The aim here is an in-plane stress of 1.73 GPa for PbS (rock salt), accurate to 0.20 GPa, and the setting to vary is the biaxial strain in the (111) plane. All runs use r2SCAN0 in VASP 6.6.1. We should keep in mind that runs can only be made at the following settings: -2, -1, +1 and +2 %.

The first run, at +1 %, gives 0.85 GPa. The value so far is too low. Since more stretching needs more tensile stress, the next setting should lie on the side this indicates, and so we take +2 %, which gives 1.68 GPa. With this the target of 1.73 GPa is reached within the tolerance, and the search ends after two runs.